Matching a target formation energy in HfNi4As2 (P4_2/mnm) by varying the share of As replaced by P

This search looks for the share of As replaced by P that brings the formation energy of HfNi4As2 (P4_2/mnm) to −0.5915 eV/atom, with a tolerance of 0.0100 eV/atom, using r2SCAN calculations run in VASP. The available settings for this search are 0, 25, 50, 75 and 100 %, so the answer has to be taken from these alone.

Starting at 50 %, we obtain −0.6630 eV/atom.

This is too low, and a single run does not show which way to go. A second run at 25 % gives −0.5930 eV/atom.

This lies within the tolerance, which completes the search.